Finding the biaxial strain in the (001) plane that gives SrO2 (Cmcm) the wanted density

Task: find the biaxial strain in the (001) plane at which the density of SrO2 (Cmcm) reaches 3.82 g/cm³, within 0.01 g/cm³. Each trial is an OFR2 calculation in VASP 6.6.1. Keep in mind that calculations are possible at -1, 0, +1 and +2 % only.

Starting at 0 %, the result is 3.88 g/cm³.
So far the result is too high, and it is known that stretching a crystal usually lowers its density. The search therefore continues with +1 % and obtains 3.82 g/cm³.
That is close enough to 3.82 g/cm³ to lie within the tolerance, so the search stops after two runs.